**Searching crystals of space group P2/m that contain sulfur for a target density of states near the Fermi level**

Using rev-vdW-DF2 in CP2K, we calculate the density of states near the Fermi level of 12 crystals of space group P2/m that contain sulfur one after the other until one of them comes within 0.010 states/eV per atom of 0.540 states/eV per atom. Below are the candidates together with their known mean atomic mass.

```
candidate	mean atomic mass (u)
ScNbS4	44.4
PtReS4	84.9
NbSnS4	56.6
ZrTaS4	66.7
TaWS4	82.2
TaSnS4	71.3
HfNbS4	66.6
PtMoS4	69.9
PtWS4	84.5
TaPtS4	84.0
TiSnS4	49.1
ZrSnSe2S2	72.0
```

For crystals of space group P2/m that contain sulfur, earlier calculations show that the density of states near the Fermi level is mostly higher where the mean atomic mass is higher. We made use of this trend when choosing candidates.

1. The first candidate is HfNbS4, and its density of states near the Fermi level comes out as 0.398 states/eV per atom.
2. Since the value is too low, the next choice is TaWS4, with a higher mean atomic mass of 82.2 u. Its result is 0.519 states/eV per atom.
3. A straight-line estimate through the latest two results gives a mean atomic mass of about 84.9 u. Of the candidates not yet calculated, PtReS4 lies nearest, at 84.9 u, and yields 0.544 states/eV per atom.

This crystal therefore meets the requirement, which completes the search after three runs.